This section searches 15 films that contain manganese for a surface energy of 1.687 J/m² ± 0.070 J/m². Calculations use PET-OMat-S in UPET, one candidate at a time.

Table: mean nearest-neighbour distance per candidate, from earlier calculations.

```json
[
  {"candidate": "MnP(001)", "crystal structure": "Pnma", "film": "8.7 Å", "mean nearest-neighbour distance (Å)": 2.28},
  {"candidate": "MnWSi2(010)", "crystal structure": "Amm2", "film": "7.5 Å", "mean nearest-neighbour distance (Å)": 2.40},
  {"candidate": "MnNi(10-10)", "crystal structure": "R-3m", "film": "7.7 Å", "mean nearest-neighbour distance (Å)": 2.44},
  {"candidate": "MnZn2Au(110)", "crystal structure": "P4/mmm", "film": "7.8 Å", "mean nearest-neighbour distance (Å)": 2.68},
  {"candidate": "MnFe5(100)", "crystal structure": "P2/m", "film": "7.2 Å", "mean nearest-neighbour distance (Å)": 2.34},
  {"candidate": "TaMnSi4(100)", "crystal structure": "C2/m", "film": "3.9 Å", "mean nearest-neighbour distance (Å)": 2.48},
  {"candidate": "MnCrAlSb(001)", "crystal structure": "P2_1", "film": "9.9 Å", "mean nearest-neighbour distance (Å)": 2.62},
  {"candidate": "V2MnCoSb2(11-20)", "crystal structure": "R3m", "film": "8.3 Å", "mean nearest-neighbour distance (Å)": 2.43},
  {"candidate": "Mn2ZnNi(110)", "crystal structure": "P4/mmm", "film": "8.3 Å", "mean nearest-neighbour distance (Å)": 2.50},
  {"candidate": "MnNi3(111)", "crystal structure": "Cu3Au type", "film": "8.1 Å", "mean nearest-neighbour distance (Å)": 2.49},
  {"candidate": "MnZn3(0001)", "crystal structure": "P6_3/mmc", "film": "4.3 Å", "mean nearest-neighbour distance (Å)": 2.62},
  {"candidate": "MnSb(10-10)", "crystal structure": "NiAs type", "film": "14.2 Å", "mean nearest-neighbour distance (Å)": 2.71},
  {"candidate": "MnNiTe2(11-20)", "crystal structure": "R-3m", "film": "5.7 Å", "mean nearest-neighbour distance (Å)": 2.61},
  {"candidate": "MnCoPb(11-20)", "crystal structure": "P6_3/mmc", "film": "9.0 Å", "mean nearest-neighbour distance (Å)": 2.55},
  {"candidate": "Mn2AgPdAs2(001)", "crystal structure": "P-4m2", "film": "19.5 Å", "mean nearest-neighbour distance (Å)": 2.65}
]
```

In earlier results for films that contain manganese, mean nearest-neighbour distance and surface energy mostly move in opposite directions: a larger mean nearest-neighbour distance means a lower surface energy. This informs which candidate is tried. The search starts with MnP(001), which gives 1.867 J/m². This is too high, so a crystal with a larger mean nearest-neighbour distance is next: MnFe5(100), with 2.34 Å. It gives 2.769 J/m². The result for MnFe5(100) moved away from the target, contrary to the rule of thumb. Mean nearest-neighbour distance is therefore not the only factor. Since the value is above the target, Mn2ZnNi(110) is chosen for its larger mean nearest-neighbour distance (2.50 Å). Result: 1.560 J/m². Linear estimate from the last two results: mean nearest-neighbour distance ≈ 2.48 Å. Nearest remaining candidate: TaMnSi4(100) (2.48 Å), result 1.723 J/m². The result matches 1.687 J/m², so this crystal is the one sought. The search ends after four runs.